At which biaxial strain in the (0001) plane does the volume per atom of WN (WC type) reach 10.41 Å³, within 0.03 Å³? We answer this with calculations using PBEsol in VASP. Runs are available at 0, +1, +2 and +3 % and at no other settings.

A first calculation at 0 % yields 10.10 Å³. Our current value is too low. Because stretching a crystal usually gives it more volume, the next run uses +2 %, and the result is 10.35 Å³.

That was a step the right way but too small. Going on to +3 % gives 10.49 Å³. No setting reaches the target within the tolerance. The target of 10.41 Å³ lies between the results for the neighbouring settings +2 % and +3 %, but neither result is close enough. The closest is +2 %, with 10.35 Å³. A straight line between the two results reaches the target at about +2.4 %.